This entry determines the biaxial strain in its plane at which the film height of Sb2Te2Se (single layer) reaches 7.13 Å, within 0.01 Å, using LDA calculations in CP2K 2026.2. Of all possible settings, only 0, +1.2, +2.4 and +3.6 % are covered by calculations.

At 0 %, the starting point, the result is 7.21 Å. Too high a value at the very first setting, which lies at one end of the range, leaves settings on one side only. Of these, +2.4 % is tried next and gives 7.05 Å. On a straight line through the previous two results the target falls at about +1.2 %. Running at +1.2 %, the nearest setting, gives 7.13 Å. That result meets the target of 7.13 Å within the tolerance, so no further runs are needed.

Listed in order of execution, the runs are as follows.

```
strain (%),height (Å)
0,7.21
2.4,7.05
1.2,7.13
```